# NbVWS8 (Cm): setting the density by pressure

We want to know at what pressure the density of NbVWS8 (Cm) comes to 3.61 g/cm³, give or take 0.02 g/cm³. To find out, we run r2SCAN+D3(BJ) in VASP 6.6.1. The settings we are able to run are 0, 1, 2 and 3 GPa, and no others.

The first run, at 1 GPa, gives 3.40 g/cm³.

A value that is too low has to be corrected, and because pressure raises the density, the correction means going to 2 GPa. That run gives 3.51 g/cm³.

Fitting a straight line to the last two points gives about 2.9 GPa. The closest setting we can use is 3 GPa, with a result of 3.60 g/cm³.

This value is close enough to the target, and we stop after three runs.

Below is the full list of runs, kept in the order in which they were made.

| pressure (GPa) | density (g/cm³) |
|---|---|
| 1 | 3.40 |
| 2 | 3.51 |
| 3 | 3.60 |